Which of the films that contain indium has the ionisation energy we need

I looked for one of 13 films that contain indium with an ionisation energy of 8.032 eV within 0.080 eV, calculating the candidates one by one with HSE06@PBE in GPAW. The crystal structures themselves come from an earlier relaxation with PBE. Earlier calculations already give us the band gap for every candidate, listed here:

| candidate | crystal structure | film | band gap (eV) |
|---|---|---|---|
| YInN2(11-20) | R-3m | 6.9 Å | 1.11 |
| AlInP2(11-20) | R3m | 10.1 Å | 1.78 |
| Al2InN3(11-20) | P3m1 | 8.1 Å | 2.13 |
| In2AsN(10-10) | – | 8 Å, N at the surface | 0.58 |
| AlIn2As3(100) | I-4m2 | 4.3 Å | 2.19 |
| Ga3In2P5(010) | Cm | 4.0 Å | 2.57 |
| Ga2InN3(010) | Imm2 | 20.0 Å | 1.63 |
| ZnIn2Se4(101) | I-42m | 15.7 Å | 1.67 |
| GaIn2P3(100) | I-4m2 | 8.2 Å | 1.90 |
| In5Sb3P2(110) | – | 12 Å, P at the surface | 0.55 |
| Al5Ga5In5Sb6As9(010) | – | 10 Å, Sb at the surface | 0.86 |
| YInB2N4(010) | Cm | 7.2 Å | 2.19 |
| NbInO4(001) | P2/c | 10.4 Å | 4.31 |

Earlier results for films that contain indium show that those with a larger band gap mostly have a higher ionisation energy, and I used that to guide the choice. The first candidate was GaIn2P3(100), with an ionisation energy of 5.612 eV. The value falls short, which calls for a larger band gap. NbInO4(001), with 4.31 eV, gave 8.002 eV. This crystal fits the target, so no further candidates needed checking.